Selection from films with (10-10) faces that contain nitrogen by ionisation energy

Among 10 films with (10-10) faces that contain nitrogen, one with an ionisation energy of 5.95 eV to within 0.10 eV was sought. Candidates were calculated one at a time with r2SCAN in VASP.

The band gap of each candidate, known from earlier calculations, is listed in the following table.

```
candidate         crystal structure    film  band gap (eV)
AlGa5N6(10-10)                 P31m   9.5 Å          2.420
InN(10-10)                 wurtzite  12.2 Å          0.350
Al2GaB3N6(10-10)               P31m  12.8 Å          2.958
AcN(10-10)                 wurtzite   7.3 Å          0.407
AlN(10-10)                 wurtzite  13.6 Å          3.225
GaIn5N6(10-10)                 P31m  10.4 Å          0.639
BN(10-10)                  wurtzite   6.6 Å          4.834
Al5GaN6(10-10)                 P31m  14.1 Å          3.493
H4NF(10-10)                  P6_3mc   3.8 Å          6.482
ScGaN2(10-10)                  R-3m   5.4 Å          1.167
```

For films with (10-10) faces that contain nitrogen, earlier results indicate that the ionisation energy is mostly higher where the band gap is larger. This relation was used to choose candidates. The first candidate is AlN(10-10), with a calculated ionisation energy of 5.81 eV. Since the value is below the target, the next choice is BN(10-10), whose band gap is larger at 4.834 eV. The result is 5.89 eV. The search thus ends with this crystal, which meets the target within the tolerance.